### Search over thickness of a film with (110) faces for a prescribed minimum direct gap of GaP (zinc blende)

We sought the thickness of a film with (110) faces at which the minimum direct gap of GaP (zinc blende) reaches 1.871 eV, within 0.020 eV, using PBE calculations in VASP. Runs are available at 3.9, 7.8, 11.7 and 15.6 Å and at no other settings.

A calculation at 3.9 Å gives a value of 2.052 eV.

Since the first run was made at an extreme setting and the value obtained was too high, the remaining settings all lie on one side. Of these, 11.7 Å is the next, and it gives 1.758 eV.

As the target falls between the results for 3.9 Å and 11.7 Å, the next run was placed at 7.8 Å. The value obtained is 1.862 eV.

This lies within the tolerance, and the search ends here.